Finding a crystal with a wanted maximum zone-centre phonon frequency without LO shift among crystals of space group F-43m that contain magnesium

Among 14 crystals of space group F-43m that contain magnesium, which has a maximum zone-centre phonon frequency without LO shift of 286 cm⁻¹? We accept a deviation of 20 cm⁻¹. The maximum zone-centre phonon frequency without LO shift comes from MACE-MPA-0 calculations in MACE 0.3.16, one candidate at a time.

The bulk modulus of every candidate is known from earlier calculations. The table lists them.

```
candidate  bulk modulus (GPa)
MgZn4O8                  67.0
CaNdMg4                  31.9
CaYMg4                   35.4
MgTi4ZnS8                85.5
MgAl4HgO8               169.5
Mg4TeO7                 105.3
CaMgAl4O8               167.3
MgSc4CdO8               134.5
Mg4SiGeO8               157.8
MgZnAl4O8               191.9
MgZnGa4O8               163.5
MgAl4CuO8               180.1
MgZnIn4O8               129.8
MgAl4CdO8               175.1
```

Among crystals of space group F-43m that contain magnesium, those with a higher bulk modulus mostly have a higher maximum zone-centre phonon frequency without LO shift, according to earlier results. The search follows this. We start with MgZnGa4O8, which gives 651 cm⁻¹. The result exceeds the target, so a lower bulk modulus is needed. MgZn4O8 has 67.0 GPa and gives 513 cm⁻¹. We need to come down, so we choose CaNdMg4, whose bulk modulus is lower, at 31.9 GPa. This gives 272 cm⁻¹. That matches the target of 286 cm⁻¹. The search ends here.